Which of 10 crystals of space group P3m1 has a band gap of 0.750 eV within 0.100 eV? The band gap is calculated with PBEsol in FLEUR, one candidate at a time.

Each candidate's mean atomic mass, already known, is listed in the table.

| candidate | mean atomic mass (u) |
|---|---|
| Ge2Sn5C3 | 77.5 |
| GaBN2 | 27.1 |
| MgBeO2 | 16.3 |
| AlGaIn2P4 | 56.3 |
| ZnPbS2 | 84.2 |
| LaScO3 | 46.4 |
| ZnPbTeSe | 119.8 |
| CoNiPt2 | 126.9 |
| Ba2NiPtO6 | 62.4 |
| CoNiMo | 71.2 |

Since earlier results for crystals of space group P3m1 show that a higher mean atomic mass mostly goes with a smaller band gap, the choice follows this trend.

ZnPbTeSe comes first and gives 0.454 eV. Too low. The next candidate has a lower mean atomic mass: ZnPbS2, at 84.2 u, gives 0.000 eV. The result for ZnPbS2 moved away from the target, against the rule of thumb, so the mean atomic mass is not all that counts. The search continues. Since the result is too low, we turn to a lower mean atomic mass and take CoNiMo (71.2 u). It gives 0.000 eV. Being too low, the result calls for a lower mean atomic mass. AlGaIn2P4, with 56.3 u, gives 0.761 eV. This result is within tolerance of the target, so this is the crystal sought.